Tuning the effective electron mass of Al8GaInAs10 (Cm) by biaxial strain in the (100) plane

This section reports on a search for the biaxial strain in the (100) plane at which Al8GaInAs10 (Cm) attains an effective electron mass of 0.082 mₑ, with a tolerance of 0.003 mₑ. All runs use PBE in VASP 6.6.1. The runs are restricted to -2, -1, 0, +1 and +2 %, and no other settings are available.

The initial run was made at 0 % and produced 0.090 mₑ. The value exceeds the target, but from one run it cannot be told which way to go. A second calculation at −2 % was carried out for this reason and yielded 0.343 mₑ. The last step went in the wrong direction, so the next run was made on the other side, at +2 %. It gave 0.076 mₑ. The target is bracketed by the runs at 0 % and +2 %. An intermediate setting, +1 %, gives 0.083 mₑ. The search is therefore complete, having required four runs in total. An interpolation between the runs indicates that a value of exactly 0.082 mₑ corresponds to roughly +1.14 %.